Search among 10 crystals that contain aluminium for a longitudinal speed of sound of 6.64 km/s, tolerance 0.20 km/s. Each candidate run separately with rev-vdW-DF2 in CP2K.

Mean atomic mass is already known for every candidate. Listed below.

| candidate | structure | mean atomic mass (u) |
|---|---|---|
| AlAs | zinc blende | 51.0 |
| Al2Cu | antifluorite | 39.2 |
| SrAl2Te4 | I422 | 93.1 |
| Al3Rh | Cu3Au type | 46.0 |
| AlN | rock salt | 20.5 |
| YAl2 | cubic Laves | 47.6 |
| BaAl2Te4 | I422 | 100.2 |
| YAlN2 | R-3m | 36.0 |
| AlP | wurtzite | 29.0 |
| BaAl2 | cubic Laves | 63.8 |

We pick using a trend seen before in crystals that contain aluminium. Those with a higher mean atomic mass mostly have a lower longitudinal speed of sound. The trend is not assumed beyond crystals that contain aluminium.

BaAl2Te4 first. Result: 3.22 km/s.

This is below the target, so a crystal with a lower mean atomic mass is next: BaAl2, with 63.8 u. It gives 4.52 km/s.

Under target, so lower mean atomic mass next. Candidate Al2Cu, mean atomic mass 39.2 u. Result: 6.42 km/s.

Linear estimate for mean atomic mass: 36.4 u. YAlN2 is closest among those left, with 36.0 u. Value 7.66 km/s.

Search stopped. The results so far and the search rule say the wanted crystal should have a mean atomic mass between 36.0 u and 39.2 u. No untried candidate falls in that range. Closest result: Al2Cu, with 6.42 km/s.